At which biaxial strain in the (001) plane does the band gap of Al2Ga3InN6 (Cm) come to 1.62 eV, within 0.01 eV? Calculations with WC in GPAW 26.7.0 are used to answer this. The geometries used here had been relaxed with r2SCAN. Runs can be performed at -1, 0, +1 and +2 %, and at no other setting.

A first calculation at +2 % gives 1.58 eV. The first run used the extreme setting at one end of the available range, and its value was already too low. Only settings on one side of it could therefore raise the value, and the next run used 0 %, which gave 1.65 eV.

From a straight line through the two latest runs, the target lies at about +0.9 %. The nearest setting available is +1 %. It gives 1.62 eV. This meets the target: at +1 %, the value is 1.62 eV, found after three runs.